Problem: at which biaxial strain in the (100) plane does the density of ZrSiTe (P4/nmm) reach 6.62 g/cm³, within 0.01 g/cm³? Calculations with PBE+D3(BJ) in VASP 6.6.1 answer this. The set of settings for which results can be obtained is limited to -0.5, 0, +0.5 and +1 %.

A first calculation at +1 % returns 6.57 g/cm³. With the value too low, the next setting is chosen on the side indicated by physics: stretching a crystal usually lowers its density. This gives 0 %, with the result 6.66 g/cm³. The linear estimate from the last two runs is about +0.44 %. The next run is at the nearest setting, +0.5 %, and gives 6.62 g/cm³. The result lies within the tolerance, and the search stops here, after three runs.